The question here is which biaxial strain in the (001) plane brings the density of Ti2Ag (I4/mmm) to 6.70 g/cm³, with a tolerance of 0.01 g/cm³. The runs were done with PBEsol in GPAW. We can run the calculations at -1.5, 0, +1.5 and +3 %, and at no other settings.

Our first run is at -1.5 %. It yields 6.85 g/cm³. The current result is too high. We know that stretching a crystal usually lowers its density, so we move to 0 %, and the value there is 6.80 g/cm³. A straight line through the two latest results hits the target at about +3.0 %. The closest setting is +3 %, with a result of 6.70 g/cm³. That is close enough to the target of 6.70 g/cm³, and the search stops.